**Search for the strain along [0001] under uniaxial stress that gives BaAgAs (P6_3/mmc) a target density**

Sought: the strain along [0001] under uniaxial stress at which the density of BaAgAs (P6_3/mmc) reaches 6.28 g/cm³, within 0.01 g/cm³. This is answered by calculations with PBE in VASP 6.6.1. Runs can be performed at the following settings only: -1.5, -0.75, 0, +0.75 and +1.5 %.

The search begins at +1.5 %, which gives 6.19 g/cm³. The value so far is too low. Since stretching a crystal usually lowers its density, 0 % was run next. It gave 6.25 g/cm³. The last two runs, joined by a straight line, point to about -0.75 %. At -0.75 %, the nearest available, 6.28 g/cm³ is obtained. With this, the target of 6.28 g/cm³ is matched within the tolerance. The search ends here.